The task: find the biaxial strain in the (111) plane at which LaTe (rock salt) has a mean nearest-neighbour distance of 3.2326 Å, give or take 0.0010 Å. Calculations with r2SCAN, run in the unnamed code, will answer it. For this question, the allowed settings are -4.5, -3, -1.5 and 0 %. A run at any other setting is not possible.

Starting at 0 %, the result is 3.2471 Å.

So far the value is too high. Since stretching a crystal usually moves its atoms apart, the next setting should lie on the side this points to, so we try -3 %. It gives 3.2327 Å. This result is close enough to the target of 3.2326 Å, and the search stops here after two runs.